# Screening crystals that contain cadmium for a wanted formation energy

Question: which of 8 crystals that contain cadmium has a formation energy of -0.2017 eV/atom, within 0.0200 eV/atom? The formation energy is calculated for one candidate at a time, with PBEsol in Quantum ESPRESSO 7.5. Earlier calculations give the volume per atom of each candidate:

| candidate | structure | volume per atom (Å³) |
|---|---|---|
| ZnCd3Se2S2 | Cm | 24.964 |
| Mg2Cd2TeSe3 | P3m1 | 28.808 |
| Mg2ZnCdS4 | C2/m | 17.632 |
| ZnCdSn2O4 | P4/mmm | 13.795 |
| Cd2TeS | P3m1 | 29.371 |
| LiCdO2 | R-3m | 10.808 |
| ZnCdSnTe3 | P3m1 | 34.790 |
| Cd6Te2SeS3 | Pmm2 | 28.336 |

Among crystals that contain cadmium, a larger volume per atom mostly goes with a higher formation energy, according to earlier results. The choice follows this.

The first calculation, for Mg2Cd2TeSe3, gives -0.7859 eV/atom. To bring the value up, ZnCdSnTe3 is chosen (volume per atom 34.790 Å³, larger). Result: -0.1972 eV/atom. Match found. The search ends with this crystal.